### Finding the biaxial strain in the (001) plane that gives BaMoO4 (I4_1/a) a chosen band gap

Calculations with PBEsol in Quantum ESPRESSO are used to find out at which biaxial strain in the (001) plane the band gap of BaMoO4 (I4_1/a) equals 4.099 eV, within 0.004 eV. Only the following settings are available for runs: -3, -1.5, 0, +1.5 and +3 %.

At 0 %, the starting point, the result is 4.047 eV.

This is too low, and one run cannot tell us which way to go. A second run at +3 % gives 3.990 eV.

From a straight line through the last two points we estimate -2.7 %. The closest setting available is -3 %, giving 4.097 eV.

We have reached the target of 4.099 eV within the tolerance, which ends the search.